### Adjusting the biaxial strain in the (11-20) plane to reach a required mean nearest-neighbour distance of Ti3Co7Mo3 (R3m)

At which biaxial strain in the (11-20) plane does the mean nearest-neighbour distance of Ti3Co7Mo3 (R3m) come to 2.4375 Å, within 0.0020 Å? This was determined from PBEsol calculations in the unnamed code. Only a fixed set of settings can be used for the runs, namely -1.5, -0.75, 0, +0.75 and +1.5 %.

A first calculation was made at 0 %, giving 2.4542 Å. The value so far is too high. Since stretching a crystal usually moves its atoms apart, the next run uses -1.5 %, which gives 2.4226 Å. A straight line through the last two runs reaches the target at about -0.79 %. The nearest available setting is -0.75 %, which gives 2.4385 Å. With this, the tolerance is satisfied and the search was stopped.